Aim: find the pressure at which Ba2TaFeO6 (P4/mmm) has a lattice parameter a of 3.921 Å, within 0.003 Å. The runs use PBEsol in VASP. Only 0, 3, 6, 9 and 12 GPa are on offer as run settings.

We begin at 0 GPa, which gives 3.980 Å.

3 GPa was chosen next because pressure usually shortens the lattice parameters and the last value was too high. It comes out at 3.962 Å.

A straight line through the last two runs reaches the target at about 9.8 GPa. The nearest setting available is 9 GPa, which gives 3.933 Å.

The last two runs, joined by a straight line, point to roughly 11.5 GPa. Running at 12 GPa, the nearest available, gives 3.920 Å.

Inside the tolerance, so no further runs are needed. Four runs in all.